## Search among crystals of two elements for a specified maximum zone-centre phonon frequency without LO shift

Which of 13 crystals of two elements has a maximum zone-centre phonon frequency without LO shift of 449.39 cm⁻¹, to within 20.00 cm⁻¹? Candidates are calculated one after another with PBE in the unnamed plane-wave code.

The following table lists the candidates together with their mean atomic mass, which is already known.

```
candidate,mean atomic mass (u)
Gd2O3 (P-3m1),72.50
SrHg (CsCl type),144.11
SnO2 (P4_2/mnm),50.24
RuSn2 (rutile),112.83
Ca3Hg2 (P4/mbm),104.28
SrF2 (Pnma),41.87
In2O3 (R-3c),55.53
ZrTa2 (Fmmm),151.04
Al9Ru2 (P2_1/c),40.45
Al2O3 (R-3c),20.39
SiC (R-3m),20.05
AlCu (R-3m),45.26
Ge3Sn (P-6m2),84.15
```

Earlier results for crystals of two elements show that those with a higher mean atomic mass mostly have a lower maximum zone-centre phonon frequency without LO shift. This trend guides the choice of the next candidate.

1. The initial calculation, for SnO2, returns 706.13 cm⁻¹.
2. That is too high, so the next candidate has a higher mean atomic mass: Ca3Hg2, at 104.28 u. It gives 160.78 cm⁻¹.
3. A straight line through the last two results puts the target at a mean atomic mass of about 75.68 u. Among the remaining candidates, Gd2O3 comes nearest, with 72.50 u, and it gives 452.20 cm⁻¹.

This lies within the tolerance around the target of 449.39 cm⁻¹, so this crystal is the one sought. The search required three runs.